### On the share of Si replaced by Sn at which SiGe (zinc blende) attains a set mean nearest-neighbour distance

At which share of Si replaced by Sn does the mean nearest-neighbour distance of SiGe (zinc blende) come to 2.470 Å, within 0.010 Å? Calculations with PBEsol, run in CP2K, are used to answer this. Runs are restricted to the settings 0, 25, 50, 75 and 100 %.

First, 50 % is tried, giving 2.511 Å. This lies above the target. For a second point, the run at 75 % gives 2.550 Å. The last two runs, joined by a straight line, point to about 24 %. At 25 %, the nearest available, 2.468 Å is obtained. The target of 2.470 Å is met within the tolerance. The search is complete after three runs.